### Finding the pressure that gives LiZr2BiSe6 (Pmm2) a chosen density

The question here is which pressure brings the density of LiZr2BiSe6 (Pmm2) to 5.305 g/cm³, with a tolerance of 0.010 g/cm³. The runs were done with PBEsol in GPAW. The set of possible settings is limited to 0, 0.5, 1, 1.5 and 2 GPa.

We start at 0 GPa and obtain 5.101 g/cm³. The value so far is too low. Since pressure raises the density, the next run uses 0.5 GPa, which gives 5.160 g/cm³.

A linear estimate from the last two runs puts the target near 1.73 GPa. We run at 1.5 GPa, the closest setting available, and get 5.271 g/cm³. A straight line through the two latest results hits the target at about 1.81 GPa. The closest setting is 2 GPa, with a result of 5.324 g/cm³. The target of 5.305 g/cm³ lies between the results for 1.5 GPa and 2 GPa, which are neighbours among the available settings. Neither is within the tolerance, so the search ends without a match. 2 GPa comes closest, at 5.324 g/cm³, and linear interpolation puts the target near 1.82 GPa.